At which thickness of a film with (100) faces does the mean nearest-neighbour distance of TiW (Cmmm) reach 2.578 Å, give or take 0.002 Å? Calculations with LDA in the unnamed plane-wave code can answer that. Runs are possible at 4.7, 6.3, 7.8 and 9.4 Å, and at no other settings.

The search opens at 9.4 Å, with a result of 2.620 Å. The opening run sat at one end of the range of settings, and its value was too high. With only one direction left to explore, we move to 7.8 Å, which produces 2.595 Å.

That step went the right way but not far enough, so the next run is at 6.3 Å, further on. It gives 2.591 Å. The step was in the right direction but too short, so we go on to 4.7 Å and get 2.578 Å. That is within the tolerance, so the search ends here after four runs.

The following table gathers the runs from start to finish, in the order they were made.

| thickness (Å) | mean nearest-neighbour distance (Å) |
|---|---|
| 9.4 | 2.620 |
| 7.8 | 2.595 |
| 6.3 | 2.591 |
| 4.7 | 2.578 |